This search goes through 13 crystals of space group P2 looking for a formation energy of -2.4982 eV/atom within 0.1000 eV/atom. The formation energy of each candidate comes from a separate r2SCAN calculation in the unnamed plane-wave code. For reference, the candidates and their mean nearest-neighbour distances from earlier calculations are:

```
candidate    mean nearest-neighbour distance (Å)
YScNb2O8                                   1.953
Zr2Si3GeO12                                1.678
TaNbBi2O8                                  2.002
Zn6TeSe3S2                                 2.443
HfTi2SnO8                                  1.948
Hf3SnS8                                    2.515
Hf3SnSe8                                   2.626
Hf3SnO8                                    2.035
Hg6TeSe3S2                                 2.487
ZrTaVSi6                                   2.540
SiSn2PbO8                                  1.905
HfSiSn2O8                                  1.896
LuTa2InO8                                  1.964
```

For crystals of space group P2, earlier calculations suggest that mean nearest-neighbour distance and formation energy tend to rise together. The choice of the next candidate follows this trend.

1. The first candidate is Hg6TeSe3S2, and its formation energy comes out at -0.1944 eV/atom.
2. Above target. Going to a smaller mean nearest-neighbour distance, we calculate HfSiSn2O8 (1.896 Å) and get -2.4934 eV/atom.

That matches -2.4982 eV/atom within the tolerance, so this crystal is the one, found after two runs.